Calculations with PBE, performed in CP2K 2026.2 for one candidate at a time, are used to find which of 12 crystals of space group Imm2 has a maximum zone-centre phonon frequency without LO shift of 337.86 cm⁻¹ to within 10.00 cm⁻¹. The bulk modulus of each candidate is known from earlier calculations and is listed below.

```
candidate   bulk modulus (GPa)
Al2GaSb2As                52.2
GaIn2AsN2                 94.7
Si2Ge3Sn                  61.4
TiMoN2                   311.7
AlGaInP3                  71.5
Si3GeSn2                  59.3
TaNbP2                   196.0
TaNbN2                   325.9
Al2GaAsP2                 75.2
Al3Sb2As                  54.2
Al3AsP2                   76.8
Cd2HgSeS2                 49.6
```

Since earlier results for crystals of space group Imm2 show a higher maximum zone-centre phonon frequency without LO shift mostly where the bulk modulus is higher, the candidates are chosen with this in view.

1. The first candidate is Al2GaAsP2, with a calculated maximum zone-centre phonon frequency without LO shift of 427.30 cm⁻¹.
2. As the result exceeds the target, the next candidate should have a lower bulk modulus. Al2GaSb2As, at 52.2 GPa, is chosen and yields 335.84 cm⁻¹.

The search among the crystals is therefore complete, with this crystal meeting the target of 337.86 cm⁻¹.